The question was which of 10 crystals of space group R3 had a minimum optical phonon frequency of 168.8 cm⁻¹, within 4.0 cm⁻¹. We calculated the minimum optical phonon frequency one candidate at a time, with MACE-MPA-0 in MACE.

Each candidate came with a known mean atomic mass, shown below.

| candidate | mean atomic mass (u) |
|---|---|
| ZrSi5Ge2C4 | 35 |
| Mg2ZrSiO6 | 26 |
| AlGa2InO6 | 38 |
| La2MgHfO6 | 58 |
| NiPbBi2O6 | 78 |
| Li2BiPO6 | 35 |
| NaLiNbSbS6 | 44 |
| Pt4SbP7 | 93 |
| Mg2TiSnO6 | 31 |
| ScInO3 | 42 |

We relied on a trend seen in crystals of space group R3. Where the mean atomic mass was higher, the minimum optical phonon frequency was mostly lower. The next candidate was picked on that basis.

We started with Mg2ZrSiO6. It gave 193.3 cm⁻¹. Above the target. A crystal with a higher mean atomic mass was needed. We took AlGa2InO6 (38 u), which gave 142.8 cm⁻¹. From the last two results, a straight line pointed to a mean atomic mass near 32 u. We took Mg2TiSnO6, whose mean atomic mass was 31 u. It gave 170.7 cm⁻¹. This was the crystal we were looking for. The search stopped.